### Worked solution: matching the volume per atom of AlGaIn2Sb4 (P-4m2) by choice of strain along [001] under uniaxial stress

Question: for which strain along [001] under uniaxial stress is the volume per atom of AlGaIn2Sb4 (P-4m2) equal to 31.873 Å³, within 0.020 Å³? I settle it with calculations at the PBEsol level in ABINIT 10.8.3. Runs are only possible at 0, +1, +2 and +3 %.

I start at +1 %, which gives 31.748 Å³.

With the value too low, I use the fact that stretching a crystal usually gives it more volume and pick +3 % next. This gives 31.974 Å³.

The straight line through the last two runs crosses the target at about +2.1 %. I therefore calculate at +2 %, the nearest setting, which yields 31.866 Å³.

The result lies within the tolerance, and I end the search.